**Adjusting biaxial strain in the (010) plane to reach a set density in MgZn2O3 (Cmc2_1)**

This search looked for the biaxial strain in the (010) plane that brought the density of MgZn2O3 (Cmc2_1) to 4.84 g/cm³, with a tolerance of 0.01 g/cm³, using rigid-ion Morse in LAMMPS. Runs were possible only at the following settings: -2, -1, 0, +1 and +2 %.

Starting at 0 %, the calculated value was 4.77 g/cm³.

Because stretching a crystal usually lowers its density, a result that was too low indicated which side to search next. The workflow ran -1 % and obtained 4.81 g/cm³.

From the last two runs, a linear estimate placed the target near -1.8 %. The nearest available setting, -2 %, gave 4.85 g/cm³.

The tolerance was met at this point, and the search ended.